### Dependence of the Debye temperature of Ir (fcc) on share of Ir replaced by Co

This entry determines the share of Ir replaced by Co at which the Debye temperature of Ir (fcc) reaches 521.65 K, within 4.00 K, using PBEsol calculations in VASP. Runs exist for 0, 25, 50, 75 and 100 % only.

The search begins at 0 %, with a result of 448.12 K. Too low a value at the very first setting, which lies at one end of the range, leaves settings on one side only. Of these, 25 % is tried next and gives 456.28 K. The direction was right but the step too small. At 75 %, further on, the result is 494.04 K. A further step in the same direction, to 100 %, returns 520.36 K. With that, the result lies within the tolerance, and the search stops after four runs.